A crystal with a formation energy of -3.37 eV/atom, to within 0.10 eV/atom, is to be found among 9 crystals that contain scandium. Each candidate is calculated in turn with PBEsol in the unnamed plane-wave code.

The volume per atom of each candidate, known from earlier calculations, is listed in the following table.

\begin{tabular}{lr}
\hline
candidate & volume per atom (Å³) \\
\hline
Sc2NbPbO6 (R32) & 12.661 \\
ScAlO3 (R3c) & 9.736 \\
ScGa2 (cubic Laves) & 16.916 \\
ScBiO3 (R3c) & 13.482 \\
ScInC3N6 (R3c) & 13.788 \\
Li12Sc4SO11 (Amm2) & 11.636 \\
ScZrAg6 (P-6m2) & 17.894 \\
NaScBi2Sb2 (Pm) & 26.677 \\
Sc2O3 (P-3m1) & 10.806 \\
\hline
\end{tabular}

A trend known from earlier results for crystals that contain scandium was used: a larger volume per atom mostly goes with a higher formation energy. For the first candidate, NaScBi2Sb2, a value of -0.34 eV/atom is found. Since the value is too high, a candidate with a smaller volume per atom is chosen. ScInC3N6 (13.788 Å³) gives -0.37 eV/atom. A crystal with a smaller volume per atom is required, as the last value is too high. ScAlO3, whose volume per atom is 9.736 Å³, yields -3.32 eV/atom. The target of -3.37 eV/atom is matched within the tolerance by this crystal, and the search was closed after three runs.